We determine the biaxial strain in the (001) plane at which VGaSb4O10 (Cm) has a density of 5.30 g/cm³. The tolerance is 0.01 g/cm³. Calculations use PET-OMat-S as implemented in UPET. Calculations are available only at -2.4, -1.6, -0.8 and 0 %.

We start at 0 %. This gives 5.15 g/cm³. The result to date is too low. The next step follows from the fact that stretching a crystal usually lowers its density. Setting -1.6 % gives 5.30 g/cm³. With this result inside the tolerance, the search stops.